### Finding the biaxial strain in the (0001) plane at which La2O3 (P-3m1) attains a chosen maximum zone-centre phonon frequency without LO shift

This section concerns the biaxial strain in the (0001) plane needed for the maximum zone-centre phonon frequency without LO shift of La2O3 (P-3m1) to reach 431.26 cm⁻¹, within a tolerance of 0.60 cm⁻¹. I ran PET-OMat-S+D3(BJ) calculations in UPET at successive settings. Calculations can be carried out only at the following settings: -3, -1.5, 0, +1.5 and +3 %.

The first run, at 0 %, gave 437.58 cm⁻¹. The result is too high, but one point cannot show the direction of change, so I added a run at -1.5 %. This gave 441.81 cm⁻¹. Since the result moved away from the target, I turned to the other side and calculated at +3 %, finding 431.67 cm⁻¹. With this value inside the tolerance, I stopped the search after three runs in total.